A search over volume per atom for a chosen pressure of C (fcc)

To find the volume per atom at which C (fcc) had a pressure of -5.8 GPa, within 2.0 GPa, a series of RPBE calculations was run in the unnamed plane-wave code. Runs were possible at 6.585, 7.183, 7.483, 7.782 and 8.381 Å³ and at no intermediate or further settings.

At 7.483 Å³, the first run gave -0.3 GPa. At this stage the result was too high. It is known that a smaller volume means a higher pressure, so the search moved to 8.381 Å³. There the value was -13.2 GPa.

Drawing a straight line through the last two results placed the target near 7.87 Å³. The closest setting available was 7.782 Å³, and it gave -5.4 GPa. Since this fell within the tolerance, the search stopped after three runs.